We want the strain along a shortest lattice vector under uniaxial stress that brings the maximum zone-centre phonon frequency without LO shift of CdF2 (single layer) to 313.97 cm⁻¹, with a tolerance of 0.60 cm⁻¹. To find it, we run calculations with RPBE in SIESTA at several settings. Keep in mind that results can be obtained for 0, +0.8, +1.6 and +3.2 % only, so those are the settings we can check.

Our first try is at 0 %, and it comes out at 316.88 cm⁻¹.

We began at one end of the range and got a value above the target. The search can only continue in one direction now. Trying +0.8 % gives 315.09 cm⁻¹.

A straight line through the last two runs reaches the target at about +1.30 %. The nearest available setting is +1.6 %, and it gives 312.02 cm⁻¹.

Here the search runs out of settings. Between the neighbours +0.8 % and +1.6 % the result passes through 313.97 cm⁻¹, but neither lands within the tolerance. We report +0.8 % as the closest, with 315.09 cm⁻¹, and note that a straight line between the two results meets the target at about +1.09 %.

All of the runs so far are collected in the following table, listed in the order they were made.

| strain (%) | max. phonon at Γ, no LO shift (cm⁻¹) |
|---|---|
| 0 | 316.88 |
| 0.8 | 315.09 |
| 1.6 | 312.02 |